### The refractive index of crystals that contain yttrium: a screening

The task: among 8 crystals that contain yttrium, find a crystal with a refractive index of 2.5, within 0.1. Quantum ESPRESSO with PBE calculates one candidate after another. The crystal structures come from an earlier relaxation with PBEsol.

We know the band gap of each candidate from earlier calculations, and the table shows these values.

<table>
<tr><th>candidate</th><th>structure</th><th>band gap (eV)</th></tr>
<tr><td>YScN2</td><td>P3m1</td><td>1.3</td></tr>
<tr><td>YScF6</td><td>Fm-3m</td><td>6.9</td></tr>
<tr><td>YAlN2</td><td>P3m1</td><td>1.8</td></tr>
<tr><td>YScInN3</td><td>P3m1</td><td>1.2</td></tr>
<tr><td>YF3</td><td>ReO3 type</td><td>7.3</td></tr>
<tr><td>YAlO3</td><td>R-3c</td><td>5.1</td></tr>
<tr><td>YScGaN3</td><td>P3m1</td><td>0.8</td></tr>
<tr><td>Ba2YTaO6</td><td>Fm-3m</td><td>3.5</td></tr>
</table>

The choice follows a trend from earlier results for crystals that contain yttrium: those with a larger band gap mostly have a lower refractive index.

A first calculation for YAlO3 yields 2.1. Too low, so we pick a crystal with a smaller band gap, namely Ba2YTaO6 at 3.5 eV. It yields 2.1. The value falls short, so the search moves to a smaller band gap. YAlN2, at 1.8 eV, returns 2.5. This value meets the target of 2.5, so the search has found its crystal.